The task is to identify which of 10 crystals that contain germanium reaches a minimum direct gap of 4.4 eV within 0.2 eV. Calculations with PBEsol in SIESTA treat one candidate at a time. For each candidate, the formation energy is known from earlier calculations and is given below.

| candidate | formation energy (eV/atom) |
|---|---|
| HfGe2SnO8 (Cmm2) | -2.088 |
| La2MgGeO6 (R-3) | -2.996 |
| Si2GeN4 (P2_1/m) | -0.971 |
| Si3Ge2 (R3m) | 0.018 |
| GeSn5N8 (R-3m) | -0.066 |
| HfSi2GeO8 (Pm) | -2.615 |
| MgGeN2 (I-42d) | -0.767 |
| HfSiGeO6 (P1) | -2.528 |
| ZrSi2Ge3N8 (C2) | -0.760 |
| Ge4Sn4Te7Se (Cm) | -0.225 |

Within crystals that contain germanium, earlier results link a higher formation energy to a smaller value of minimum direct gap in most cases. The candidates are chosen accordingly. For Ge4Sn4Te7Se, the first candidate, the calculation gives 0.3 eV. The result lies below the target. The search therefore moves to La2MgGeO6, whose formation energy is lower at -2.996 eV/atom, and obtains 4.4 eV. La2MgGeO6 meets the target with 4.4 eV, after two runs.